The task is to find a strain along [010] under uniaxial stress for Ni5AuSn2 (Amm2). At that strain along [010] under uniaxial stress, the density should be 10.89 g/cm³, within 0.01 g/cm³. Calculations with PET-OMat-S in UPET 0.3.1 answer this. The settings at which a calculation may be performed are restricted to -4.5, -3, -1.5 and 0 %.

The first run is at 0 %. It gives 10.84 g/cm³. So far the result was too low. It is known that stretching a crystal usually lowers its density. That pointed to -1.5 % as the next setting. The run gave 10.89 g/cm³. This is within the tolerance. The search ends here.